At which biaxial strain in the (001) plane does the mean nearest-neighbour distance of C (diamond) come to 1.5555 Å, within 0.0010 Å? Calculations with LCBOP, run in LAMMPS, are used to answer this. Only the settings -1.6, -0.8, 0, +0.8 and +1.6 % can be used for runs.

At 0 %, the first result is 1.5438 Å. So far the result is too low. It is known that stretching a crystal usually moves its atoms apart. The next setting was therefore +1.6 %, which gave 1.5584 Å. Since the target falls between the results at 0 % and +1.6 %, a setting between them, +0.8 %, is tried. It gives 1.5511 Å. No available setting satisfies the tolerance. +0.8 % and +1.6 % are neighbours whose results enclose 1.5555 Å, but neither is close enough. +1.6 % is the closest, with 1.5584 Å. Linear interpolation between them gives about +1.28 %.